# KTaO3 (cubic perovskite): solving for the strain along [111] under uniaxial stress that yields a given band gap

Goal of this workflow: a band gap of 3.76 eV (within 0.01 eV) for KTaO3 (cubic perovskite), reached by adjusting the strain along [111] under uniaxial stress. Each run is an HSE06@PBE calculation in GPAW 26.7.0. Before these calculations, the crystal structures had been relaxed with PBE. Calculations are possible at -4.5, -3, -1.5 and 0 %, and at no other settings.

The first run, at 0 %, gives 3.85 eV.

With the first run at the end of the range already too high, every remaining candidate lies on one side. The workflow picks -3 % and obtains 3.76 eV.

This meets the target within the tolerance. The search took two runs in total.